## Finding the pressure at which Na4Br3Cl (Pm-3m) has the desired mean nearest-neighbour distance

The task is to find the pressure that gives Na4Br3Cl (Pm-3m) a mean nearest-neighbour distance of 2.91 Å within 0.01 Å. Each run is a PBEsol calculation in Quantum ESPRESSO. Calculations can only be done at 0, 0.5, 1, 1.5 and 2 GPa.

The first run, at 0 GPa, gives 2.93 Å.

So far the value is too high. The next setting follows from the fact that pressure usually brings the atoms closer together, which points to 0.5 GPa. Its result is 2.91 Å.

That is within the tolerance, so the search stops here.